**Locating a target minimum direct gap among crystals of space group P-3m1**

A crystal with a minimum direct gap of 5.1 eV, within 0.1 eV, was searched for among 9 crystals of space group P-3m1. To this end, the minimum direct gap was computed with VASP, using HSE06, for one candidate at a time. The crystal structures had been relaxed beforehand with r2SCAN. For each candidate, the mean atomic mass is already known and is given in the table below.

| candidate | mean atomic mass (u) |
|---|---|
| K2PtC2 | 59.46 |
| Sr3SeS2 | 67.66 |
| YBiO3 | 69.18 |
| Ca2MgSe3 | 56.90 |
| LuYN2 | 72.97 |
| CaMg2Bi2 | 101.33 |
| Mg3Bi2 | 98.17 |
| NaLi2LaSb2 | 69.88 |
| BaHfN2O8 | 39.32 |

The choice of the next candidate was based on earlier results for crystals of space group P-3m1, according to which a higher mean atomic mass is mostly accompanied by a smaller minimum direct gap.

The first candidate was Mg3Bi2, for which a minimum direct gap of 0.3 eV was obtained.

Since the value fell short of the target, BaHfN2O8, with a lower mean atomic mass of 39.32 u, was calculated next, yielding 5.1 eV.

With this value, the crystal sought was found, and no further candidates were examined.